## Worked example: which biaxial strain in the (001) plane yields the wanted minimum direct gap for KLaC2O6 (Cm)

The minimum direct gap of KLaC2O6 (Cm) depends on the biaxial strain in the (001) plane. We look for the biaxial strain in the (001) plane at which it equals 4.10 eV, within 0.01 eV. All runs use PBEsol in VASP 6.6.1. The allowed settings are -1.5, 0, +1.5 and +3 %, and no others.

At 0 %, the calculation gives 4.21 eV.
The result is above the target. To learn which way the value moves, we run at +3 %. This gives 4.09 eV.
That is close enough to 4.10 eV. No further run is needed.